# Screening crystals that contain bismuth for a chosen shear modulus

Among 10 crystals that contain bismuth, we look for a shear modulus of 18.95 GPa within 2.00 GPa. Candidates are run one after another, with PBE in the unnamed code.

Earlier calculations give the volume per atom of each candidate. They are listed below.

| candidate | structure | volume per atom (Å³) |
|---|---|---|
| In2Ni3Bi2 | C2/m | 20.2 |
| Bi5Sb3 | R3m | 35.2 |
| Pd2BiAs | P-6m2 | 20.6 |
| LaAgBiSb | P4/nmm | 27.9 |
| In2Ag3BiO6 | C2/m | 16.4 |
| AlInBiP | R3m | 29.6 |
| Ga3BiAs2 | I-4m2 | 26.7 |
| KBiTe2 | R-3m | 38.0 |
| K2TaBiO6 | P4/mmm | 14.1 |
| ScAlGaBiO6 | R3 | 11.3 |

Earlier results for crystals that contain bismuth show that a larger volume per atom mostly goes with a lower shear modulus. This guides the choice.

First candidate: LaAgBiSb, with 30.18 GPa. Above target. AlInBiP has a larger volume per atom, 29.6 Å³, and gives 24.05 GPa. The value is above the target. We move to a larger volume per atom and try Bi5Sb3 (35.2 Å³), which gives 16.17 GPa. The search ends without a match. The results so far and the search rule point to a volume per atom between 29.6 Å³ and 35.2 Å³. No untried candidate lies in that range. The closest result was for Bi5Sb3, at 16.17 GPa.